This search looks among 14 crystals that contain boron for a maximum zone-centre phonon frequency without LO shift of 796.77 cm⁻¹ within 20.00 cm⁻¹. Each candidate is calculated in turn with PBE+D3(BJ) in CP2K 2026.2. From earlier calculations, volume per atom is already known for each candidate:

```
candidate          volume per atom (Å³)
LaB2 (I4/mmm)                    18.585
AlBSbN (R3m)                     14.492
NaBCl4 (Cmcm)                    23.298
AlB2SbP2 (P3m1)                  16.568
BaB6 (Pm-3m)                     10.989
InBSbP (R3m)                     21.879
Al3BSbAs3 (Ima2)                 21.785
B2SbAs (P-4m2)                   15.670
LaB6 (Pm-3m)                     10.057
InBBiAs (R3m)                    24.784
AlBSbAs (R3m)                    20.933
InBSbAs (R3m)                    23.268
BAs (zinc blende)                13.628
BP (zinc blende)                 11.416
```

For crystals that contain boron, earlier results indicate that maximum zone-centre phonon frequency without LO shift mostly falls where volume per atom is larger. The search uses this to pick candidates.

For the first candidate, Al3BSbAs3, the maximum zone-centre phonon frequency without LO shift comes out at 529.07 cm⁻¹. The value lies below the target. A candidate with a smaller volume per atom is needed. B2SbAs, at 15.670 Å³, gives 674.61 cm⁻¹. Next, BaB6 is chosen, since its volume per atom of 10.989 Å³ lies nearest to the 10.537 Å³ given by a straight line through the last two results. It gives 1141.66 cm⁻¹. Joining the last two results by a straight line gives a volume per atom of about 14.446 Å³. AlBSbN, with 14.492 Å³, is nearest among those left and yields 802.79 cm⁻¹. With this result the crystal that was looked for has been found.